The objective is a mean nearest-neighbour distance of 2.035 Å for ScGaIn2O6 (R3), to within 0.001 Å, by adjusting the strain along [11-20] under uniaxial stress. Each run is a PET-OMat-S calculation in UPET. Only the following settings can be evaluated: -2.4, -1.6, -0.8 and 0 %.

At 0 %, the initial run gives 2.048 Å.
At this stage the result is too high. It is known that stretching a crystal usually moves its atoms apart. The search therefore moves to -0.8 %, where the value is 2.043 Å.
A linear estimate from the last two runs places the target near -2.08 %. The run is therefore made at -2.4 %, the closest available setting, and gives 2.035 Å.
This is within the tolerance of the target, and the search ends.